## Screening of crystals that contain tin by band gap

Goal: find among 13 crystals that contain tin one with a band gap of 2.37 eV within 0.10 eV. Candidates are calculated one after another using PBE in GPAW.

The mean atomic mass is already known for every candidate:

| candidate | structure | mean atomic mass (u) |
|---|---|---|
| Pt2Sn2SeS7 | Cm | 77.58 |
| SrSnSe2 | R-3m | 91.07 |
| Ti4Co3Ni5Sn4 | P-43m | 71.04 |
| LaScTiSnO6 | F-43m | 44.64 |
| SiGe3Sn4 | P3m1 | 90.10 |
| HgSnBiAs | R3m | 150.80 |
| ZnSnSe2 | P4/mmm | 85.51 |
| GeSn2Te2Se | P2_1/m | 107.37 |
| SnF2 | fluorite | 52.24 |
| BaSrZrSnO6 | F-43m | 53.09 |
| Sn3N4 | I-43d | 58.88 |
| LiScSn | half-Heusler | 56.87 |
| Ta3GeSn2 | P3m1 | 142.15 |

Among crystals that contain tin, a higher mean atomic mass mostly goes with a smaller band gap. This is known from earlier results. The search uses it to pick candidates.

Candidate 1 is Pt2Sn2SeS7. The calculated band gap is 0.72 eV. That is too low. Next comes a crystal with a lower mean atomic mass: LaScTiSnO6, at 44.64 u. It gives 2.37 eV. This is the crystal that was looked for. The search ends here.